### The lattice parameter c of IrOsS4 (P2/m) as a function of pressure

At what pressure does the lattice parameter c of IrOsS4 (P2/m) reach 6.1925 Å within 0.0010 Å? Runs with rVV10 in the unnamed code settle this. Calculations are available only at 0, 0.5, 1 and 1.5 GPa, so the answer must be chosen from these settings.

The first run, at 0 GPa, gives 6.1988 Å. The value so far is too high. Since pressure usually shortens the lattice parameters, the next run uses 0.5 GPa, which gives 6.1930 Å. With this result inside the tolerance, the search stops.